Strain along [010] under uniaxial stress and the transverse strain of Ga3InAs3P (Pmm2): locating a target value

We want the transverse strain of Ga3InAs3P (Pmm2) to be 0.70 %, within 0.08 %. The question is which strain along [010] under uniaxial stress gives this. Calculations with PET-OMAD-S in UPET answer it. Only the following settings can be computed: -3, -1.5, +1.5 and +3 %.

First, a run at +1.5 %. This gives -0.40 %. The value so far is too low. We know that a crystal that is stretched in one direction usually shrinks across it. So the next setting is -1.5 %, on the side this points to. It gives 0.39 %. Fit a straight line to the last two points. The target falls at about -2.7 %. So the next run is at -3 %. It gives 0.75 %. This is within the tolerance, so the search ends.